Here the target is a minimum direct gap of 1.39 eV, within 0.10 eV. There are 15 crystals of space group P3m1 to choose from. We work through them one at a time with LDA in Quantum ESPRESSO. Each candidate's volume per atom is already known from earlier work. Here they are.

| candidate | volume per atom (Å³) |
|---|---|
| Mg4Te3Se | 30.457 |
| AlB2SbP2 | 16.261 |
| Sn2Se3S | 23.672 |
| AlGaSbP | 23.612 |
| Al2CS | 14.994 |
| ZrSeS | 22.280 |
| BaZn2AsP | 21.668 |
| Al4Se3S | 23.075 |
| Si3GeC4 | 10.488 |
| Cd2SeS | 25.550 |
| ScAlN2 | 11.879 |
| ScAlGaN3 | 9.405 |
| Mo2SeS3 | 17.538 |
| BaBeTe2 | 33.831 |
| SnSeS | 23.014 |

Among crystals of space group P3m1, a larger volume per atom mostly goes with a smaller minimum direct gap. We use this to choose the next candidate.

1. ScAlN2 comes first. Its minimum direct gap is 3.26 eV.
2. A larger volume per atom should bring the value down. So we try Cd2SeS, at 25.550 Å³. The result is 0.56 eV.
3. A straight line through the last two results puts the target at a volume per atom of about 21.347 Å³. Of the candidates left, BaZn2AsP comes nearest, at 21.668 Å³, and it gave 0.45 eV.
4. The result for BaZn2AsP moved away from the target, against the rule of thumb. So the volume per atom is not all that counts. We carry on. A smaller volume per atom should bring the value up. So we try Al2CS, at 14.994 Å³. The result is 2.35 eV.
5. Drawing a straight line through the last two results suggests a volume per atom of about 18.366 Å³. Next is Mo2SeS3, which comes nearest with 17.538 Å³. It returns 1.41 eV.

That matches 1.39 eV. The search ends after five runs.